### Which of the crystals with the cubic perovskite structure has the minimum direct gap we need

This search covers 9 crystals with the cubic perovskite structure and looks for a minimum direct gap of 1.209 eV within 0.200 eV, using WC as implemented in FLEUR for one candidate after another. The atomic positions and cell shapes used here were obtained earlier with r2SCAN.

Below is the mean atomic mass of each candidate, known before the search starts.

```
candidate  mean atomic mass (u)
RbCaF3                    36.51
CsCaF3                    46.00
MgAgF3                    37.83
CaTlF3                    60.29
CsGeBr3                   89.05
KCaF3                     27.23
CsSnBr3                   98.27
SrGeO3                    41.65
NaCaF3                    24.01
```

A useful guide for crystals with the cubic perovskite structure: in earlier results, a higher mean atomic mass mostly came with a smaller minimum direct gap. We choose candidates with this in mind.

1. We start with CsGeBr3, which gives 0.561 eV.
2. To bring the value up we choose a lower mean atomic mass: CsCaF3 has 46.00 u and gives 7.029 eV.
3. Too high. The next candidate is CaTlF3, with a higher mean atomic mass of 60.29 u, and it gives 4.365 eV.

End of search, three runs in total. To reach 1.209 eV, the crystal would need a mean atomic mass between 60.29 u and 89.05 u, as both the results and the search rule indicate. None of the remaining untried candidates lies there. The closest value we obtained was 0.561 eV, for CsGeBr3.